We look for a minimum direct gap of 0.4 eV, within 0.1 eV, among 10 crystals that contain aluminium. Each candidate is calculated in turn with r2SCAN in GPAW. Here are the formation energies of all candidates, taken from earlier calculations.

```json
[
  {"candidate": "Al4GaSb4As", "structure": "Cm", "formation energy (eV/atom)": -0.3260},
  {"candidate": "Al2BSbAs2", "structure": "I-4m2", "formation energy (eV/atom)": -0.0514},
  {"candidate": "Al3InAsP3", "structure": "Pmm2", "formation energy (eV/atom)": -0.6221},
  {"candidate": "ScAlO3", "structure": "cubic perovskite", "formation energy (eV/atom)": -3.1193},
  {"candidate": "SrAl2SnO6", "structure": "R32", "formation energy (eV/atom)": -2.6539},
  {"candidate": "Al2In2Sb3As", "structure": "Pmm2", "formation energy (eV/atom)": -0.3002},
  {"candidate": "AlCuSeS", "structure": "Cc", "formation energy (eV/atom)": -0.8681},
  {"candidate": "Al2GaBSb4", "structure": "Cm", "formation energy (eV/atom)": -0.0195},
  {"candidate": "AlBiO3", "structure": "R-3c", "formation energy (eV/atom)": -2.2028},
  {"candidate": "Al2GaSbAs2", "structure": "I-4m2", "formation energy (eV/atom)": -0.4227}
]
```

In previous results for crystals that contain aluminium, the minimum direct gap is mostly smaller when the formation energy is higher. That trend guides which candidate to try. We start with Al4GaSb4As. Its minimum direct gap comes out as 1.2 eV. Since the value lies above the target, we take Al2GaBSb4, whose formation energy is higher at -0.0195 eV/atom. Its result is 0.4 eV. That matches the target 0.4 eV within the tolerance, and the search ends after two runs.